Pressure required for a target band gap in GeO (P4/nmm)

GeO (P4/nmm): the pressure is sought at which the band gap equals 0.91 eV within 0.01 eV. Runs use r2SCAN in GPAW. The calculations use structures relaxed earlier with r2SCAN+rVV10. The available settings are limited to 0, 0.5, 1 and 1.5 GPa.

First run, at 0.5 GPa: 1.00 eV. This is above the target. To find which way to go, a second run follows at 0 GPa. It gives 1.06 eV. The last change took the value away from the target. At 1.5 GPa, on the other side, the result is 0.91 eV. The target was 0.91 eV. This result is within tolerance, and the search stops here.